Volume per atom of Zn (hcp) as a function of share of Zn replaced by Ag

The share of Zn replaced by Ag at which Zn (hcp) has a volume per atom of 15.814 Å³ (tolerance 0.070 Å³) is determined from a series of PBEsol calculations with VASP. Calculations are available only at 12.5, 62.5, 75 and 100 %.

An initial calculation at 62.5 % gives 15.598 Å³. Too low, and with a single point the direction is undetermined. A second run at 75 % yields 15.944 Å³. The search ends without a match. Settings 62.5 % and 75 % are neighbours and their results enclose 15.814 Å³, yet both fall outside the tolerance. Closest: 75 %, 15.944 Å³. Interpolated setting for the target: about 70 %.